### Finding the biaxial strain in the (001) plane that gives CoSi (P2_13) a target minimum optical phonon frequency

At which biaxial strain in the (001) plane does the minimum optical phonon frequency of CoSi (P2_13) come to 181 cm⁻¹, within 1 cm⁻¹? Calculations with PBE in VASP answer the question. A run is possible at -1, -0.5, 0, +0.5 and +1 %, and at no setting in between or beyond.

The search begins at 0 %, which gives 188 cm⁻¹.

Since the value is too high and one run gives no direction, the next run goes to -1 %. It returns 194 cm⁻¹.

A straight line through the last two runs reaches the target at about +1.17 %. The nearest available setting is +1 %, which gives 179 cm⁻¹.

A linear estimate from the last two runs puts the target near +0.73 %. We run at +0.5 %, the closest setting available, and obtain 184 cm⁻¹.

No setting meets the target. The results at +0.5 % and +1 %, two neighbouring settings, bracket 181 cm⁻¹, but neither lies within the tolerance. The closest is +1 %, with 179 cm⁻¹, and a straight line between the two results reaches the target at about +0.80 %.